### Selection by formation energy within a set of crystals that contain hafnium

The question is which of 10 crystals that contain hafnium has a formation energy of -1.38 eV/atom, within 0.10 eV/atom. The formation energy is calculated one candidate at a time with r2SCAN in GPAW.

For every candidate, the mean atomic mass is known in advance. It is listed below.

| candidate | mean atomic mass (u) |
|---|---|
| Hf2MoN3 (P-3m1) | 82.5 |
| HfTa2NbMo4 (P4/mmm) | 127.1 |
| ZrHfO4 (P2_1/c) | 55.6 |
| Hf3SnO8 (P2) | 65.2 |
| HfTaVN3 (P3m1) | 75.4 |
| HfCo6Si3Ge3 (P-6m2) | 64.2 |
| HfTa2NbC4 (Cm) | 85.2 |
| HfNbAlC (P-3m1) | 77.6 |
| ZrHfSiGe (Pm) | 92.6 |
| HfVWC2 (R3m) | 87.5 |

Earlier results indicate a rule for crystals that contain hafnium. Those with a higher mean atomic mass mostly show a higher formation energy. The search relies on this rule.

The first candidate is Hf3SnO8. Its formation energy comes out as -3.29 eV/atom. The value is below the target. The next candidate needs a higher mean atomic mass. ZrHfSiGe has 92.6 u and gives -0.85 eV/atom. A straight line through the last two results puts the target at a mean atomic mass of about 86.6 u. Of the crystals left, HfVWC2 comes nearest with 87.5 u, and it gives -0.51 eV/atom. The result for HfVWC2 moved away from the target, against the rule of thumb. So mean atomic mass is not all that counts. Since the value is too high, I pick HfTaVN3, whose mean atomic mass is lower at 75.4 u. Result: -1.29 eV/atom. This matches the target of -1.38 eV/atom within the tolerance. It is the crystal that was sought.